Among 9 crystals of space group R3m, we seek a volume per atom of 11.20 Å³, allowing a deviation of 0.50 Å³. Calculations with PET-MAD-S 1.6 in UPET proceed one candidate at a time.

We know the mean atomic mass of all candidates in advance, as the table below shows.

```
candidate,mean atomic mass (u)
MgGeSeS,51.99
AlGa2In2As5,77.07
YAl2InN4,39.21
Ga4CdSb4Se,95.73
Si3Ge,39.22
Hf3Ga2PC4,75.39
HgPbSeS,129.71
SrMgSO,40.00
TiVWC,73.67
```

Among crystals of space group R3m, a higher mean atomic mass mostly goes with a larger volume per atom, as earlier results show. The search uses this relation to choose its candidates.

The search starts with AlGa2In2As5. Its volume per atom is 25.05 Å³. The value lies above the target. We therefore choose YAl2InN4, with a lower mean atomic mass of 39.21 u, and obtain 10.89 Å³. This crystal matches the target 11.20 Å³ and ends the search after two runs.